The following question is considered: at which share of Te replaced by Se is an ionisation energy of 5.096 eV obtained for BiSbTe3 (single layer), within 0.030 eV? It is answered by calculations with revPBE+D3(BJ) in GPAW. All calculations were performed on structures that had been relaxed with PBE beforehand. The settings open to calculation are restricted to 0, 33.3, 83.3 and 100 %.

The starting point is 83.3 %, for which 5.577 eV is found.

The result lies above the target, and one run does not indicate the direction of change. A second run is therefore made at 0 %, giving 5.116 eV. The tolerance is thereby met, and no further runs are needed.